Sought is the one among 9 crystals that contain carbon whose bulk modulus equals 70.64 GPa within 7.00 GPa. Each candidate is calculated in turn with PBEsol using the unnamed plane-wave code.

For each candidate, earlier calculations provide the volume per atom:

```
candidate,structure,volume per atom (Å³)
GeSn2C,P6_3mc,21.8
Zr3Mo3C2N4,P-3m1,11.4
Ge3C,P3m1,17.0
Si4GeC3,P-4m2,12.3
HfTi2C3,Immm,10.7
GeSn4C3,P-4m2,18.6
Ti4CN2,I4/mmm,10.8
TaMoC2,R3m,13.1
Ge7C,P3m1,20.0
```

Among crystals that contain carbon, a larger volume per atom has mostly gone with a lower bulk modulus in earlier results, and the search uses this as a guide.

The first candidate is Ge3C, with a bulk modulus of 94.49 GPa. Since the result is too high, the next candidate has a larger volume per atom. GeSn4C3, with 18.6 Å³, gives 101.57 GPa. For GeSn4C3, the value moved the wrong way despite the volume per atom, which shows that the volume per atom does not decide everything. The search continues from here. With the value above the target, Ge7C is tried next for its larger volume per atom of 20.0 Å³. The result is 77.85 GPa. With the value above the target, GeSn2C is tried next for its larger volume per atom of 21.8 Å³. The result is 72.12 GPa. That is close enough to 70.64 GPa, so the search stops after four runs.